# A target density among crystals with the Heusler structure

This search looks through 10 crystals with the Heusler structure for a density of 7.16 g/cm³, within 0.20 g/cm³. I ran AM05 calculations in SIESTA for one candidate after another.

The table below lists the mean atomic mass of each candidate, which was already known.

| candidate | mean atomic mass (u) |
|---|---|
| AlRu2Mo | 81.27 |
| Ti2CuMo | 63.81 |
| Co2CuSn | 75.03 |
| ZnCu2Ge | 66.28 |
| HfInCu2 | 105.10 |
| Ti2NiMo | 62.59 |
| LiGa2Pt | 85.37 |
| CuAu2Sn | 144.05 |
| Al2NiAg | 55.13 |
| LiCu2Ge | 51.67 |

I guide the choice by a trend seen in earlier results for crystals with the Heusler structure: those with a higher mean atomic mass mostly have a higher density. My first calculation was for ZnCu2Ge. It gave 8.31 g/cm³. Since the value exceeds the target, I took LiCu2Ge, whose mean atomic mass is lower at 51.67 u. The result was 7.02 g/cm³. This is the crystal the search was meant to find, and no further candidates need checking.